### Finding a target density of states near the Fermi level among crystals that contain boron

r2SCAN+rVV10 calculations in VASP are used to find, among 14 crystals that contain boron, one with a density of states near the Fermi level of 0.98 states/eV per atom. A result within 0.02 states/eV per atom counts as a match. Candidates are calculated one by one. Before these calculations, each structure had been relaxed with PBE.

The mean atomic mass of each candidate is already known and listed below.

```
candidate	mean atomic mass (u)
CrFeB8 (C2/m)	19.4
InBSbP (Pmm2)	69.6
Fe2NiPtB2 (Fmm2)	64.5
W4BS (I-4m2)	129.7
B2AsN (C2/m)	27.6
VGe2B (R3m)	51.8
LuFe2B2 (I4/mmm)	61.7
AlGa2BAs2N2 (P3m1)	44.4
Cd3Ge3B2C2 (P-6m2)	60.1
MgFe2B2 (I4/mmm)	31.5
FeCoB2 (Amm2)	34.1
FeCoMo4B4 (P4/m)	54.2
BP (rock salt)	20.9
W4BTe (I-4m2)	145.6
```

Earlier results for crystals that contain boron show that a higher mean atomic mass mostly goes with a higher density of states near the Fermi level. This guides the choice of candidates.

The first run is for FeCoMo4B4. Its density of states near the Fermi level is 0.50 states/eV per atom.

Below the target. The search turns to W4BS, whose mean atomic mass is 129.7 u, a higher value. Its result is 0.59 states/eV per atom.

The result is below the target. The next candidate should have a higher mean atomic mass. W4BTe, at 145.6 u, gives 0.97 states/eV per atom.

The crystal meets the target. No further candidates are needed.